# Selecting one of the crystals that contain phosphorus by its mean nearest-neighbour distance

This section looks for a mean nearest-neighbour distance of 2.0095 Å among 9 crystals that contain phosphorus, with a tolerance of 0.0300 Å. Calculations use PBEsol in Quantum ESPRESSO 7.5 and are done one by one. The mean atomic mass of each candidate is already known. It is listed below.

| candidate | structure | mean atomic mass (u) |
|---|---|---|
| B2PN | Pmc2_1 | 16.7 |
| BaLiP | P-62m | 58.4 |
| SrMg2AsP | P3m1 | 48.4 |
| GaAlP2 | Pmc2_1 | 39.7 |
| Al4Sb3P | Amm2 | 63.0 |
| Al2GaPN2 | P3m1 | 30.4 |
| Ga4InP5 | I-4m2 | 54.9 |
| Al5GaP6 | P31m | 32.5 |
| AlIn5As5P | Pm | 83.9 |

Earlier results for crystals that contain phosphorus show that those with a higher mean atomic mass mostly have a larger mean nearest-neighbour distance. This guides the choice.

1. The first candidate is Al4Sb3P. Its mean nearest-neighbour distance comes out at 2.5235 Å.
2. The value is above the target, so we pick a lower mean atomic mass. Al5GaP6 has 32.5 u and gives 2.3616 Å.
3. Too high. Next is B2PN, whose mean atomic mass is lower at 16.7 u. The result is 1.6901 Å.
4. A linear estimate from the last two results gives a mean atomic mass of about 24.2 u. The closest remaining candidate is Al2GaPN2 (30.4 u), which gives 1.9916 Å.

This meets the target of 2.0095 Å. The search ends here.